Finding the share of Zn replaced by Cd at which Mg4Zn3O7 (C2/m) reaches a target volume per atom

The share of Zn replaced by Cd is sought at which the volume per atom of Mg4Zn3O7 (C2/m) reaches 11.012 Å³, within 0.080 Å³. This is answered by calculations with PBE in the unnamed plane-wave code. Runs are possible only at 0, 33.3, 66.7 and 100 %.

At 33.3 %, a first value of 10.426 Å³ is obtained. The value is too low. Which way to go cannot be told from one run. A second run at 0 % gives 9.853 Å³.

The last two runs are joined by a straight line. It meets the target at about 67 %. At 66.7 %, the nearest setting, 10.968 Å³ is found. This is within the tolerance, and the search ends.